## The band gap of crystals that contain arsenic and the search for a set value

Among 13 crystals that contain arsenic, we look for a band gap of 0.970 eV. A deviation of up to 0.040 eV is accepted. Candidates are calculated one by one with PBE, using the unnamed code.

From earlier calculations, the formation energy of each candidate is known:

| candidate | structure | formation energy (eV/atom) |
|---|---|---|
| Al4In4SbAs3P4 | R3m | -0.3385 |
| In4SbAs2P | Cm | -0.1858 |
| Al5InSbAs3P2 | P1 | -0.4154 |
| Ga2SbAs3 | Imm2 | -0.0570 |
| RbKFe4As4 | Cmmm | -0.2829 |
| Ga3As2P | I-4m2 | -0.3685 |
| Ga5As4P | R3m | -0.3599 |
| BaCdAsF | P4/nmm | -1.8737 |
| AlGa2As2P | Pm | -0.4221 |
| GaSb3As4 | R3m | 0.0283 |
| Al3GaSbAs2P | Cm | -0.3743 |
| GaB6As | C2 | 0.0263 |
| GaInAs2 | P-4m2 | -0.2755 |

We use a trend from earlier results. In crystals that contain arsenic, the band gap is mostly smaller when the formation energy is higher. The search begins with Ga5As4P, which gives 0.367 eV. Since the result is too low, we choose a crystal with a lower formation energy. This is AlGa2As2P, at -0.4221 eV/atom. Its result is 0.992 eV. This is the crystal we wanted. It took two runs.